Calculations with PBE in CP2K were used to find, among 13 crystals of space group P4/mmm, one whose maximum zone-centre phonon frequency without LO shift is 596 cm⁻¹, within 20 cm⁻¹. One candidate was calculated at a time.

The following table lists the mean atomic mass of each candidate, as already known:

| candidate | mean atomic mass (u) |
|---|---|
| PtMo | 145.52 |
| CoIrSi2 | 76.83 |
| Pb2TeS | 143.51 |
| TiTaC2 | 63.21 |
| HfRu2Ge | 113.31 |
| ZrTaAl2 | 81.53 |
| ZrAlC2 | 35.56 |
| Al2RhIr | 87.27 |
| TiNbC2 | 41.20 |
| TiVC2 | 30.71 |
| Al3Ag | 47.20 |
| Ge2SeS | 64.07 |
| Y6SnPb | 107.42 |

The candidates were chosen with the help of earlier results for crystals of space group P4/mmm, in which a higher mean atomic mass mostly goes together with a lower maximum zone-centre phonon frequency without LO shift. The first calculation was done for HfRu2Ge and gave a maximum zone-centre phonon frequency without LO shift of 227 cm⁻¹. Too low a result was obtained, and the next candidate, TiNbC2, was picked for its lower mean atomic mass of 41.20 u. Its result is 602 cm⁻¹. After two runs, TiNbC2 was found to meet the target, with 602 cm⁻¹.